**Finding the share of Sb replaced by As that sets the net spin moment per atom of MnSb (NiAs type)**

We look for the share of Sb replaced by As at which MnSb (NiAs type) has a net spin moment per atom of 1.43 μB. A deviation of up to 0.01 μB is accepted. Each run is a PBE calculation with VASP 6.6.1. Runs can be done at 0, 25, 50, 75 and 100 % and nowhere else. Any answer has to come from one of these settings.

We start at 0 %. The result is 1.60 μB.
Run one sat at the edge of the available settings. The value it gave was too high. So the search can only move one way from here. Next up is 25 %, which gives 1.58 μB.
We moved in the right direction but fell short. So we go on to 50 %. The result is 1.48 μB.
The last step went the right way but not far enough. The next run is further on, at 100 %. It gives 1.40 μB.
The last two runs suggest, by a straight line, a setting of about 81 %. The closest we can use is 75 %. It gives 1.47 μB.
The target of 1.43 μB lies between the results for 75 % and 100 %. These two settings are neighbours. Neither result falls within the tolerance. The nearest is 100 %, at 1.40 μB. A linear estimate puts the matching setting at about 89 %.